## Adjusting shear strain between [11-20] and [1-100] to reach a target band gap for HC (P-3m1)

I want the shear strain between [11-20] and [1-100] that brings the band gap of HC (P-3m1) to 3.699 eV, within 0.010 eV, and I find it through PBE+D3(BJ) calculations in Quantum ESPRESSO. In this workflow I am limited to the settings 0, +1.5, +3 and +4.5 %.

At 0 %, the first calculation yields 3.770 eV. Because the first run, at the end of the range, gave a value that was too high, I could only move in one direction. I chose +1.5 % and obtained 3.700 eV. So the answer is +1.5 %, with 3.700 eV, found in two runs.